# Matching a target band gap across crystals of space group I-4

We search 9 crystals of space group I-4 for one with a band gap of 2.730 eV, within 0.100 eV, and calculate each candidate in turn with PBE in CP2K 2026.2.

We start from the mean nearest-neighbour distance of each candidate, which earlier calculations provide. These values appear in the table below.

```
candidate,mean nearest-neighbour distance (Å)
BaRuSnPbO6,2.176
Zr2HfGeO8,1.955
ScPS4,2.138
Ca2MgGe2Pb,3.039
BaCaHfSnO6,2.194
LiZnPS4,2.167
LiZnAsO4,1.810
Li2AlGaTe4,2.677
BaSrCaReS6,2.557
```

We choose candidates using a trend from earlier results for crystals of space group I-4: where the mean nearest-neighbour distance is larger, the band gap is mostly smaller.

First comes BaRuSnPbO6, with a result of 0.000 eV. The value falls short, and Zr2HfGeO8 (mean nearest-neighbour distance 1.955 Å, which is smaller) comes next, giving 4.089 eV. From the last two points, a straight line gave about 2.028 Å for the mean nearest-neighbour distance at the target. ScPS4, with 2.138 Å, was nearest among those left and gave 1.464 eV. After three runs, no remaining candidate has a mean nearest-neighbour distance between 1.955 Å and 2.138 Å, which is where the results and the search rule put the wanted crystal. The closest result comes from ScPS4, with 1.464 eV.